Here we search for the pressure that brings the band gap of CaMg2Sb2 (P-3m1) to 1.245 eV within 0.020 eV, using HSE06@PBE in GPAW 26.7.0. The crystal structures were relaxed beforehand with a different method, PBEsol. Our choice is restricted to 0, 2, 4, 6 and 8 GPa, because these are the only settings at which a run can be done.

At 4 GPa, the starting point, the result is 1.155 eV. That is too low, and from a single run we cannot tell which way to go. A second run at 0 GPa gives 1.324 eV.

The linear estimate from the two latest results is about 1.9 GPa. The closest setting to that is 2 GPa, which gives 1.236 eV. This is close enough to 1.245 eV, so the search is complete after three runs.